## Finding the biaxial strain in the (001) plane that gives AgF (CsCl type) its wanted density

Calculations with LDA in SIESTA 5.4.2 tell us at which biaxial strain in the (001) plane the density of AgF (CsCl type) equals 8.358 g/cm³ within 0.010 g/cm³. The available runs use -2, -1, 0, +1 and +2 %, and nothing lies in between.

A first run at -1 % returns 8.563 g/cm³. The current result is too high. Since stretching a crystal usually lowers its density, the next run moves to +1 %, which gives 8.434 g/cm³. From a straight line through the last two points, the target lies at about +2.2 %. The nearest setting, +2 %, gives 8.358 g/cm³. With this value inside the tolerance, no further run is needed.